## The effective electron mass of crystals of space group Pmn2_1 compared with a target value

The task is to find, among 9 crystals of space group Pmn2_1, one with an effective electron mass of 0.91 mₑ, to within 0.02 mₑ. Each candidate is calculated separately with rev-vdW-DF2 in Quantum ESPRESSO. Earlier calculations give the band gap for every candidate, as listed below.

```json
[
  {"candidate": "SiSnS2F2", "band gap (eV)": 1.15},
  {"candidate": "SiSnTe2F2", "band gap (eV)": 0.50},
  {"candidate": "SrSiS2F2", "band gap (eV)": 2.33},
  {"candidate": "SiPbS2F2", "band gap (eV)": 1.58},
  {"candidate": "GeSnPI", "band gap (eV)": 0.88},
  {"candidate": "Ge2NCl", "band gap (eV)": 0.87},
  {"candidate": "Ge2BrN", "band gap (eV)": 0.92},
  {"candidate": "WMoO6", "band gap (eV)": 1.24},
  {"candidate": "GeSnPCl", "band gap (eV)": 0.92}
]
```

For crystals of space group Pmn2_1, previous results suggest a simple guide: where the band gap is larger, the effective electron mass is mostly larger as well. The candidates are picked with this in mind. For Ge2BrN, the first candidate, the calculated effective electron mass is 0.30 mₑ. Since the result lies below the target, we turn to a crystal with a larger band gap. This is SiPbS2F2, at 1.58 eV, and it gives 1.79 mₑ. A linear estimate from the last two results places the target near a band gap of 1.19 eV. The closest remaining candidate is SiSnS2F2, at 1.15 eV. It gives 0.92 mₑ. The search ends with this crystal, after three runs.